Picking one of the crystals of space group P3m1 that contain carbon by its minimum direct gap

We go through 8 crystals of space group P3m1 that contain carbon one at a time, computing the minimum direct gap with GFN1-xTB in tblite, until one lands within 0.08 eV of 0.74 eV. Before these calculations, another method, PBEsol, relaxes the crystal structures. Each candidate comes with a known mean atomic mass, as follows:

<table>
<tr><th>candidate</th><th>mean atomic mass (u)</th></tr>
<tr><td>ZrSi4C5</td><td>26.36</td></tr>
<tr><td>Si4SnC5</td><td>29.11</td></tr>
<tr><td>Si4PbC5</td><td>37.96</td></tr>
<tr><td>ZrSi3C4</td><td>27.94</td></tr>
<tr><td>Si4GeC5</td><td>24.50</td></tr>
<tr><td>TiSi3C4</td><td>22.52</td></tr>
<tr><td>TiSi5C6</td><td>21.70</td></tr>
<tr><td>HfSi3C4</td><td>38.85</td></tr>
</table>

Among crystals of space group P3m1 that contain carbon, a higher mean atomic mass mostly goes with a larger minimum direct gap, according to earlier results. The search uses this to pick candidates.

1. ZrSi3C4 goes first, with a minimum direct gap of 0.97 eV.
2. We need a lower value and turn to ZrSi4C5, with a lower mean atomic mass of 26.36 u. It returns 1.22 eV.
3. The result for ZrSi4C5 moves away from the target, against the rule of thumb. So the mean atomic mass is not all that counts, and we continue. Since the value is too high, we try TiSi3C4, which has a lower mean atomic mass (22.52 u). Result: 0.79 eV.

This crystal fits 0.74 eV, so the search closes after three runs.